Among 10 films that contain phosphorus, one is sought with an electron affinity of 2.8 eV, within 0.1 eV. Since each electron affinity must be calculated with r2SCAN in the unnamed plane-wave code, the candidates are taken one by one. The crystal structures had been relaxed with PBEsol before these calculations.

The following table gives the band gap of the candidates, as obtained in earlier calculations.

| candidate | crystal structure | film | band gap (eV) |
|---|---|---|---|
| Ga2AsP(110) | I-42d | 17.7 Å | 1.2 |
| AlIn2SbP2(010) | Imm2 | 10.6 Å | 0.6 |
| NiP2(001) | Pa-3 | 5.4 Å | 0.3 |
| CaCdGeP2(11-20) | P6_3mc | 4.0 Å | 0.7 |
| AlInSbP(11-20) | R3m | 8.4 Å | 1.1 |
| Ga3SbAsP(11-20) | P3m1 | 6.1 Å | 0.4 |
| Al3SbAsP(010) | Cm | 8.2 Å | 1.3 |
| AlB2PN2(100) | Imm2 | 5.1 Å | 1.0 |
| SbPO4(010) | P2_1/m | 7.3 Å | 4.4 |
| Ga5InP6(010) | Cm | 17.5 Å | 1.3 |

The choice is guided by earlier results for films that contain phosphorus, which show that those with a larger band gap mostly have a smaller electron affinity. For Al3SbAsP(010), taken first, the result is 4.2 eV. The value is above the target, which points to a larger band gap. Accordingly, SbPO4(010) (band gap 4.4 eV) is calculated and gives 2.8 eV. The result falls within the tolerance, and the search among the crystals stops here after two runs.